**Searching crystals of space group Cm for a target minimum optical phonon frequency**

We have 12 crystals of space group Cm and want the one whose minimum optical phonon frequency is 30.0 cm⁻¹, within 4.0 cm⁻¹. Each candidate gets its own PBEsol calculation in VASP, one after another.

The earlier calculations give us the volume per atom of every candidate, as the table shows:

```
candidate   volume per atom (Å³)
Ge2TeS                     22.79
MgZnCdO3                   13.19
YSc4InN6                   11.95
GaAl3N4                    10.69
Al5InP6                    21.19
Mg2TiSiO6                  10.82
Sc2AlGaN4                  10.12
Al3InSbAs3                 25.65
Al2GaSb2P                  25.80
ZnCd3HgTe5                 32.94
Ga5Sb4As                   27.31
BiSbTe2S                   29.92
```

What guides the choice is a trend in earlier results for crystals of space group Cm: where the volume per atom is larger, the minimum optical phonon frequency is mostly lower. The first candidate is MgZnCdO3, with a minimum optical phonon frequency of 86.3 cm⁻¹. The result is too high, so a crystal with a larger volume per atom comes next: Ge2TeS, with a volume per atom of 22.79 Å³. It gives 61.6 cm⁻¹. The value lies above the target. A crystal with a larger volume per atom should help, so Ga5Sb4As (27.31 Å³) is next, giving 48.0 cm⁻¹. We're above the target, so we pick BiSbTe2S, whose volume per atom of 29.92 Å³ is larger. That gives 35.5 cm⁻¹. Following a straight line through the last two results lands at a volume per atom near 31.07 Å³. ZnCd3HgTe5, at 32.94 Å³, is the nearest remaining match, and it gives 23.0 cm⁻¹. If you put the results up on the board next to the rule that guided the search, they say the volume per atom of the crystal we are looking for ought to lie between 29.92 Å³ and 32.94 Å³. When we check the candidates we have not tried yet, though, none of them lands in that range. The nearest result was 35.5 cm⁻¹, which came from BiSbTe2S.